Finding a wanted Fermi velocity among crystals of two elements

The aim is to find, among 11 crystals of two elements, one with a Fermi velocity of 3.8 ×10⁵ m/s ± 0.2 ×10⁵ m/s. Candidates are calculated one by one with PBEsol in VASP 6.6.1.

The volume per atom of each candidate is known from earlier calculations:

```
candidate,structure,volume per atom (Å³)
MnAs,rock salt,16.19
ReW,Cmmm,15.18
AgRu3,Cu3Au type,14.11
LaTe,CsCl type,29.03
CrP2,P6/mmm,12.53
CoRu,Cmcm,11.66
LaS,rock salt,24.44
RhRu,CsCl type,13.83
CsBi,P4/mmm,38.01
TeSe3,P4/mmm,24.12
LuMg3,Cu3Au type,23.90
```

Earlier results for crystals of two elements show that those with a larger volume per atom mostly have a higher Fermi velocity. This guides the choice.

The search begins with CsBi. The calculated Fermi velocity is 8.8 ×10⁵ m/s. Too high. Next is TeSe3, whose volume per atom is smaller at 24.12 Å³. The result is 12.6 ×10⁵ m/s. For TeSe3, the value moved the wrong way. The volume per atom is therefore not the only factor. The search goes on. To bring the value down, a crystal with a smaller volume per atom is chosen. This is CoRu (11.66 Å³), which gives 2.6 ×10⁵ m/s. From a straight line through the last two points, the target lies near a volume per atom of 13.16 Å³. We take CrP2, at 12.53 Å³, and get 3.8 ×10⁵ m/s. That is within the tolerance, so this crystal is the one sought. The search took four runs.